### Biaxial strain in the (0001) plane as a means to set the volume per atom of Ba2SrZr2SnO9 (P3m1)

This search seeks the biaxial strain in the (0001) plane at which the volume per atom of Ba2SrZr2SnO9 (P3m1) equals 14.20 Å³ within 0.03 Å³, computed with rigid-ion Morse in LAMMPS. The accessible settings are restricted to -2, -1, 0, +1 and +2 %.

We begin at 0 % and obtain 14.37 Å³. The result so far is too high. Given that stretching a crystal usually gives it more volume, −1 % is run next and yields 14.20 Å³. This is within tolerance, and the search ends.